The aim here is to find the strain along [110] under uniaxial stress at which CaTiO3 (I4/mcm) has a transverse strain of 0.261 %, give or take 0.030 %. Each run uses MACE-MPA-0 in MACE 0.3.16. The available settings are limited to -1.5, -0.75, +0.75 and +1.5 %.

First up is +0.75 %, giving −0.158 %. So far the result is too low, and a crystal that is stretched in one direction usually shrinks across it. That points to −0.75 %, and the run there gives 0.159 %. A linear estimate from the last two runs points to about −1.23 %. The closest setting we can use is −1.5 %, and it gives 0.320 %. None of the available settings works. Results for −1.5 % and −0.75 % lie on either side of 0.261 %, and there is no setting in between. Of the two, −1.5 % is closer at 0.320 %, and a straight-line estimate reaches 0.261 % at about −1.23 %.